# Finding a wanted longitudinal speed of sound among crystals that contain molybdenum

The question is which of 13 crystals that contain molybdenum has a longitudinal speed of sound of 6.78 km/s, within 0.10 km/s. I calculated the longitudinal speed of sound for one candidate at a time, with PBEsol in the unnamed plane-wave code. From earlier calculations we have the mean nearest-neighbour distance for each candidate:

```
candidate	mean nearest-neighbour distance (Å)
RuMo (P4/mmm)	2.719
WMo8 (I4/mmm)	2.711
HfNbMo2N4 (P3m1)	2.155
CoMoSi4 (P4/mmm)	2.387
HfVMoC2 (R3m)	2.113
NbRuMo2 (P4/mmm)	2.711
AlMoC2 (P-6m2)	2.010
Ta2WMoC4 (Pmm2)	2.207
VMoC (I-4m2)	1.994
Pt4Mo (I4/m)	2.730
Ti2PtMo (Heusler)	2.690
TaWMoN3 (P3m1)	2.174
Lu2WMoO8 (Immm)	1.973
```

I went by a trend seen in earlier results for crystals that contain molybdenum. Those with a larger mean nearest-neighbour distance mostly have a lower longitudinal speed of sound.

The search began with WMo8. That gives 6.35 km/s. That is too low. So the next candidate has a smaller mean nearest-neighbour distance: Ti2PtMo, at 2.690 Å. It gives 5.64 km/s. Ti2PtMo took the result further from the target. That shows the mean nearest-neighbour distance is only a rough guide. Being too low, the result calls for a smaller mean nearest-neighbour distance. Ta2WMoC4, with 2.207 Å, gives 6.76 km/s. That matches the target of 6.78 km/s. The search ends with this crystal, after three runs.